Here the aim is to find, among 11 crystals of space group R3m that contain arsenic, one with a volume per atom of 22.307 Å³, within 0.400 Å³. The calculations use PBEsol in SIESTA and cover one candidate at a time. The candidates and their known values of mean atomic mass are shown below.

| candidate | mean atomic mass (u) |
|---|---|
| B5SbAs4 | 48 |
| Al5As2P3 | 38 |
| In4As3N | 87 |
| GaInSbAs | 95 |
| Y2Ni3AsCl | 66 |
| BeGeAs2 | 58 |
| AlIn3As4 | 84 |
| In5As3P2 | 86 |
| In3B2As5 | 74 |
| AlFeAs2S6 | 43 |
| GaInAs2 | 84 |

Among crystals of space group R3m that contain arsenic, the mean atomic mass and the volume per atom mostly rise together. So a higher mean atomic mass points to a larger volume per atom. This guides the next choice.

The search starts with AlIn3As4. It gives 27.281 Å³. The result is too high. The next candidate is Y2Ni3AsCl, with a lower mean atomic mass of 66 u. It gives 17.046 Å³. By a linear estimate, the target needs a mean atomic mass of about 75 u. Among the remaining crystals, In3B2As5 is closest (74 u). It gives 22.405 Å³. The value is close enough to 22.307 Å³. This crystal is therefore the answer.